**Looking for a crystal with a chosen minimum direct gap among crystals of three elements**

In this part I wanted to find out which of 11 crystals of three elements has a minimum direct gap of 1.149 eV, within 0.100 eV. I calculated the minimum direct gap for one candidate at a time with PBEsol in CP2K 2026.2. All structures were taken from an earlier relaxation with r2SCAN.

I started from the known mean atomic mass of the candidates, listed below.

| candidate | structure | mean atomic mass (u) |
|---|---|---|
| TiSiO4 | P-6m2 | 23.3 |
| Zr3GeO8 | Pmmm | 39.5 |
| CaZn2P2 | P-3m1 | 46.6 |
| SnSiO4 | P321 | 35.1 |
| Li2CN2 | I4/mmm | 10.8 |
| NaCoO2 | R-3m | 28.5 |
| Ag2SO4 | Fddd | 44.5 |
| Cd2As3I | C2/c | 96.1 |
| MgMnO2 | P2_1/m | 27.8 |
| NbAlO4 | C2/m | 30.6 |
| SrBiO3 | P2_1/c | 68.9 |

I chose the next candidate based on earlier results for crystals of three elements, where a higher mean atomic mass usually comes with a smaller minimum direct gap. The first candidate I calculated was Li2CN2, and its minimum direct gap came out as 3.691 eV. Because the result was too high, I looked for a higher mean atomic mass and chose SrBiO3 at 68.9 u. I got 1.151 eV. So this is the crystal I was searching for, and I stopped at this point.